### Biaxial strain in the (0001) plane as a means to set the volume per atom of Sc2AlIn2N5 (R3m)

This section finds the biaxial strain in the (0001) plane at which Sc2AlIn2N5 (R3m) has a volume per atom of 12.04 Å³, within 0.03 Å³. The runs use PBE in CP2K. The available runs are limited to -1.2, 0, +1.2 and +2.4 %.

The first run, at 0 %, gives 11.59 Å³. The next run uses +2.4 % and gives 12.03 Å³. This choice follows from the last result, which was too low, and from the fact that stretching a crystal usually gives it more volume. With this, the target is reached. Two runs were needed in total.